For SnPb4Se5 (I4/mmm), the aim was to find the biaxial strain in the (001) plane at which the density came to 7.66 g/cm³, to within 0.03 g/cm³. This was done by calculations with PBE, using VASP 6.6.1. Only the settings -2, -1, 0, +1 and +2 % were open to calculation.

The search began at 0 %, where the value came out at 7.52 g/cm³. The current result was too low. As stretching a crystal usually lowers its density, the setting was moved to -2 %, where the value came out at 7.80 g/cm³. A straight line through the last two runs reached the target at about -1.0 %. The nearest available setting was -1 %, which gave 7.66 g/cm³. This result met the target of 7.66 g/cm³ within the tolerance, which ended the search after three runs.